**Finding the biaxial strain in the (001) plane that gives MnCu2SnS4 (I-42m) its desired mean nearest-neighbour distance**

At which biaxial strain in the (001) plane does the mean nearest-neighbour distance of MnCu2SnS4 (I-42m) reach 2.358 Å, within 0.001 Å? Calculations with PET-OMat-S in UPET 0.3.1 are used to answer this question. Calculations are available only at the following settings: 0, +0.75, +1.5 and +2.25 %.

At 0 %, the starting point, the calculation returns 2.346 Å. It is well established that stretching a crystal usually moves its atoms apart. As the current result was too low, the setting +0.75 % was the sensible next choice, and it returned 2.350 Å.

Drawing a straight line through the last two points places the target near +2.25 %. The run is made at +2.25 %, the nearest possible setting, and returns 2.359 Å. That is close enough to the target of 2.358 Å, so the search stops after three runs.